This page tracks a search for the biaxial strain in the (001) plane that brings the minimum direct gap of InP (zinc blende) to 0.98 eV within 0.01 eV, with each run done in GPAW 26.7.0 at the HSE06@PBE level. Before these calculations, all structures were relaxed with PBE. Only the settings -1, -0.5, 0, +0.5 and +1 % are available for runs, so the search is limited to these.

Starting from 0 %, the result is 1.10 eV. The value is too high, and one run cannot show which direction helps, so we add a run at +1 %, giving 0.98 eV. With that, the result sits within the tolerance of the target, and the search closes after two runs.